# Selection of crystals that contain caesium by formation energy

The task is to identify which of 13 crystals that contain caesium has a formation energy of -2.14 eV/atom, within 0.09 eV/atom. The formation energy is calculated for one candidate at a time with PET-MAD-S 1.6+D3(BJ) in UPET.

Values of the mean nearest-neighbour distance from earlier calculations are available for all candidates and are tabulated below.

| candidate | structure | mean nearest-neighbour distance (Å) |
|---|---|---|
| Cs4RbCa2As3 | I4/mmm | 3.44 |
| Cs2GeCl6 | Fm-3m | 2.60 |
| Cs2Pb2Br3Cl3 | Pmm2 | 3.06 |
| Cs7KF8 | Fm-3m | 2.91 |
| CsK2Bi | Heusler | 3.74 |
| Cs2Sn2Br3Cl3 | Pmm2 | 3.02 |
| Cs2Ca2Br3Cl3 | Pmm2 | 2.95 |
| Cs2MgCdBr6 | P-3m1 | 2.91 |
| Cs2Ba2Br3Cl3 | Pmm2 | 3.17 |
| Cs3Rb2Ca2As3 | Imm2 | 3.41 |
| Cs2GeF6 | Fm-3m | 2.11 |
| CsRb4Ca2As3 | I4/mmm | 3.37 |
| CsMgBr3 | P6_3/mmc | 2.89 |

Within crystals that contain caesium, earlier results show a higher formation energy for most of those with a larger mean nearest-neighbour distance. This serves as a guide in choosing among the candidates. The search begins with Cs4RbCa2As3. Its formation energy is calculated as -0.73 eV/atom. To lower the result, the next crystal has a smaller mean nearest-neighbour distance: CsMgBr3, at 2.89 Å. Its calculation gives -2.10 eV/atom. This is the crystal that was sought, and the search ends.